**Strain along [111] under uniaxial stress as a control on the band gap of AlP (zinc blende)**

My aim in this section is to find the strain along [111] under uniaxial stress at which AlP (zinc blende) attains a band gap of 6.72 eV, to within 0.01 eV. The calculations were done with LC-ωPBE, using the unnamed code. The atomic positions and cell shapes are those obtained by an earlier relaxation with r2SCAN. Calculations are available only at the following settings: 0, +1.2, +2.4 and +3.6 %.

The run at 0 %, with which I began, gives 6.76 eV. I began at one end of the range of settings, and the result there was too high. All remaining candidates lie on the opposite side, so the second run uses +2.4 %. It gives 6.67 eV. Drawing a straight line through the two most recent points, I expect the target at about +1.1 %. The nearest setting I can use is +1.2 %, giving 6.72 eV. With this result inside the tolerance, no further runs are needed. The search took three runs.